We look for the thickness of a film with (10-10) faces at which the ionisation energy of GaP (wurtzite) reaches 5.22 eV, within 0.01 eV, and answer this with PBEsol+SOC calculations in GPAW. All structures have already been relaxed with r2SCAN, and we use them as they are. We restrict the search to 6.6, 10, 13.3 and 16.6 Å, since the setup allows runs at these settings only.

Our first run uses 10 Å and returns 5.28 eV. Since the value is too high and one point gives no direction, we make a second run at 16.6 Å. It yields 5.22 eV. The result matches 5.22 eV within the tolerance, and the search stops after two runs.